Here is the question. Which of these 10 crystals that contain oxygen has a volume per atom of 12.3 Å³, within 0.2 Å³? We calculate the volume per atom one candidate at a time, with PBEsol in Quantum ESPRESSO. One thing is known in advance: the mean atomic mass. This table gives it for each candidate.

| candidate | structure | mean atomic mass (u) |
|---|---|---|
| TaVO5 | Cm | 44.56 |
| RuSbO3 | R3c | 54.17 |
| Si3SnO8 | Immm | 27.58 |
| Ba2Sr2ZrHf3O12 | P4mm | 63.43 |
| Li4NiRu3O8 | R-3m | 32.35 |
| SiGeO4 | I4_1md | 27.45 |
| Zr2SiGeO8 | Pmmm | 34.26 |
| CaMg3CdO5 | Imm2 | 30.54 |
| TiFe3O6 | R3 | 31.14 |
| Ca3PbO | Pm-3m | 68.69 |

For crystals that contain oxygen, a higher mean atomic mass mostly goes with a larger volume per atom. That is what earlier results show. So it guides which candidate we pick. We calculate TiFe3O6 first and get 9.6 Å³. We fell short. So we pick TaVO5, which has a higher mean atomic mass of 44.56 u. The result is 12.9 Å³. Above target. We go to Zr2SiGeO8, with its lower mean atomic mass of 34.26 u, and get 10.9 Å³. Let me write down the range: 34.26 u to 44.56 u. That is where the mean atomic mass of the crystal we want should fall, given the rule and the results so far. Next to it go the untried candidates. None of them fits inside the range. The search closes after three runs, with TaVO5 nearest at 12.9 Å³.